Calculations with PBE in CP2K are used to find at which biaxial strain in the (001) plane the mean nearest-neighbour distance of Si5SnC6 (Cm) comes to 1.8980 Å, within 0.0020 Å. Only the settings -3, -2, -1 and 0 % can be used.

The first run, at −3 %, gives 1.8722 Å.

The last result is too low, and stretching a crystal usually moves its atoms apart. The next setting is −2 %. It yields 1.8856 Å.

A linear estimate from the last two runs puts the target near −1.1 %. We run at −1 %, the closest setting, and get 1.8984 Å.

The result meets the target of 1.8980 Å within the tolerance. The search ends after three runs.

Table of all runs, in the order carried out:

| strain (%) | mean nearest-neighbour distance (Å) |
|---|---|
| −3 | 1.8722 |
| −2 | 1.8856 |
| −1 | 1.8984 |